The aim is to find the biaxial strain in the (110) plane that brings the density of CrCo2Ge (Heusler) to 8.754 g/cm³, within 0.030 g/cm³. This is done by a sequence of calculations with MS2 in GPAW. The settings open to calculation are restricted to -4.5, -3, -1.5 and 0 %.

The search is begun at −3 %, where 9.121 g/cm³ is obtained. Because the current result is too high and stretching a crystal usually lowers its density, the search proceeds to −1.5 %. The value found there is 8.935 g/cm³. If the last two runs are joined by a straight line, the target is reached at about 0.0 %. The nearest setting that can be used is 0 %, where the value is 8.757 g/cm³. With this result the target of 8.754 g/cm³ is reached within the tolerance, and the search is ended.